Searching crystals of space group Immm for a target maximum zone-centre phonon frequency without LO shift

The aim is to find, among 11 crystals of space group Immm, one with a maximum zone-centre phonon frequency without LO shift of 268.86 cm⁻¹ (tolerance 20.00 cm⁻¹). Each candidate is calculated in turn with MACE-MPA-0 in MACE 0.3.16. From earlier calculations, the candidates have the following volumes per atom:

\begin{tabular}{lr}
\hline
candidate & volume per atom (Å³) \\
\hline
Y2TaN3O & 13.787 \\
Sc2TaN3O & 12.795 \\
Co2Ni3Si10 & 13.190 \\
SiSn3Se8 & 26.727 \\
Ti2NiSi6 & 15.321 \\
GaIn2Te3 & 29.311 \\
ZrHf4N5 & 11.770 \\
La2TaN3O & 14.954 \\
Zr2HfSe6 & 23.250 \\
MgMn3F8 & 13.406 \\
Mg3Cu2O5 & 9.675 \\
\hline
\end{tabular}

Among crystals of space group Immm, a larger volume per atom has mostly gone with a lower maximum zone-centre phonon frequency without LO shift in earlier results. The choice follows this.

1. First up is GaIn2Te3: 101.76 cm⁻¹.
2. Below the target, hence SiSn3Se8 next, whose volume per atom of 26.727 Å³ is smaller. Result: 255.14 cm⁻¹.

That is within tolerance. This crystal is the one looked for, and the search ends.